GaInP2 (R3m): setting the lattice parameter a by pressure

Using VASP 6.6.1 with PBEsol, we look for the pressure at which the lattice parameter a of GaInP2 (R3m) comes to 3.977 Å, to within 0.002 Å. At settings other than 0, 0.5, 1 and 1.5 GPa, no runs can be done.

First run: 0 GPa, giving 3.998 Å. It is known that pressure usually shortens the lattice parameters. With the current value too high, that points to 0.5 GPa, and the run there gives 3.989 Å. By a linear estimate, the target lies at about 1.17 GPa. Running at the nearest setting, 1 GPa, yields 3.980 Å. Right direction, but short of the target. Going on to 1.5 GPa gives 3.971 Å. No setting meets the tolerance. The neighbouring settings 1 GPa and 1.5 GPa bracket the target of 3.977 Å, but neither result lies close enough. Closest is 1 GPa, at 3.980 Å. A straight line between the two results reaches the target at about 1.17 GPa.